Search among crystals of four elements for a target maximum zone-centre phonon frequency without LO shift

Among 11 crystals of four elements, a maximum zone-centre phonon frequency without LO shift of 709 cm⁻¹ (tolerance 20 cm⁻¹) is sought. Each candidate is calculated in turn with SevenNet-0+D3(BJ) using SevenNet.

Earlier calculations give the bulk modulus of each candidate:

```
candidate,structure,bulk modulus (GPa)
Zn4Si3GeN8,P1,196.9
Zn2Cd2SeS3,R3m,63.4
ScGaCu2O4,C2/m,140.1
HfSiGe2O8,C2/m,219.4
SiGeSn2O8,Pm,222.3
SrLi3GaTe4,P-43m,24.9
Lu4NbGaO10,Cc,89.0
MgZn2CdO4,P3m1,119.3
Ga3InSe2S2,Pm,29.2
KNa4AgSb2,R-3m,22.3
Mo2TeSeS2,Pm,55.5
```

Earlier results for crystals of four elements show that those with a higher bulk modulus mostly have a higher maximum zone-centre phonon frequency without LO shift. This guides the choice.

The search starts with Mo2TeSeS2, which gives 400 cm⁻¹. The result falls short of the target. Next is a crystal with a higher bulk modulus, ScGaCu2O4 (140.1 GPa), which gives 696 cm⁻¹. This is the crystal that was looked for, after two runs.